The question is at which thickness of a film with (11-20) faces the minimum direct gap of Zn4Se3S (R3m) reaches 1.91 eV, to within 0.03 eV. We answer it by calculation with PBEsol in the unnamed plane-wave code. We should keep in mind that runs can only be made at the following settings: 3.9, 5.9, 7.9 and 9.8 Å.

At 7.9 Å, the starting point, the result is 2.04 eV. The value is above the target. With a single point the direction is not yet known, so a second run follows at 3.9 Å. It gives 2.54 eV.

The last step went the wrong way, so we try 9.8 Å, on the other side. This gives 1.92 eV. This result is within the tolerance, so the search is finished.